Calculations with PBE in Quantum ESPRESSO show at which pressure the mean nearest-neighbour distance of AlCu (CsCl type) comes to 2.538 Å, within 0.002 Å. We can compute results at 0, 2, 4, 6 and 8 GPa, and at no other setting.

First, a run at 0 GPa. It gives 2.587 Å.

A value that is too high calls for a change of setting. Since pressure usually brings the atoms closer together, the change went toward 4 GPa. This gave 2.561 Å.

A straight line through the last two runs reaches the target at about 7.5 GPa. The nearest available setting is 8 GPa. It gives 2.538 Å.

This matches the target within the tolerance, so the search ends after three runs.